Which of 9 crystals of space group P6_3/mmc that contain oxygen has a band gap of 2.7 eV, to within 0.1 eV? The band gap is calculated with SCAN in VASP 6.6.1, one candidate at a time. The structures had been relaxed beforehand with PBE.

The mean atomic mass of each candidate is already known and is listed below.

| candidate | mean atomic mass (u) |
|---|---|
| NaNbO2 | 37 |
| GaCuO2 | 41 |
| ScInO3 | 42 |
| SiO2 | 20 |
| AlInO3 | 38 |
| GaInO3 | 47 |
| YScO3 | 36 |
| SrTiO3 | 37 |
| GeO2 | 35 |

In earlier results for crystals of space group P6_3/mmc that contain oxygen, the band gap was mostly smaller where the mean atomic mass was higher. This rule, limited to crystals of space group P6_3/mmc that contain oxygen, informs the selection. The first candidate is YScO3, with a band gap of 3.7 eV. Above the target, so the search moves to a higher mean atomic mass. GaCuO2, with 41 u, gives 1.0 eV. Joining the last two points with a straight line gives a mean atomic mass near 38 u. AlInO3, with 38 u, is nearest among the rest and gives 2.7 eV. This is the crystal in question, and the search ends.